The aim is to find the pressure that brings the lattice parameter c of Al3In2As3P2 (R3m) to 48.62 Å, to within 0.07 Å. Calculations use r2SCAN in the unnamed code. Any run has to use one of 0, 2, 4 and 8 GPa.

The first run, at 2 GPa, gives 49.66 Å.

It is known that pressure usually shortens the lattice parameters. As the current value is too high, the search moves to 8 GPa and obtains 48.64 Å.

The target of 48.62 Å is thus met within the tolerance after two runs.